Adjusting share of Cl replaced by F to reach a chosen density in Cs2CdCl4 (I4/mmm)

The question was at which share of Cl replaced by F the density of Cs2CdCl4 (I4/mmm) came to 3.843 g/cm³, within 0.060 g/cm³. This was answered by PBE+D3(BJ) calculations in SIESTA. We could run the calculations at 0, 25, 50, 75 and 100 %, and at no other settings.

First run at 0 %: 3.667 g/cm³. The first run had used a setting at one end of the range, and its result was too low. Only settings on one side were left, so 50 % came next. It gave 3.973 g/cm³. From a straight line through the last two points, the target lay at about 29 %. At 25 %, the nearest available setting, the result was 3.807 g/cm³. The search ended here, since the result was inside the tolerance. Total: three runs.